This section describes a search for the biaxial strain in the (0001) plane that brings the mean nearest-neighbour distance of AlIn3Sb4 (R3m) to 2.827 Å, within 0.002 Å. All runs use PET-OMat-S in UPET. The set of admissible settings is restricted to 0, +1.5, +3 and +4.5 %.

Starting at 0 %, the value obtained is 2.802 Å.

At this stage the result is too low. It is known that stretching a crystal usually moves its atoms apart. The search therefore moves to +3 %, where the calculated value is 2.828 Å.

The result matches the target within the tolerance, and the workflow stops after two runs.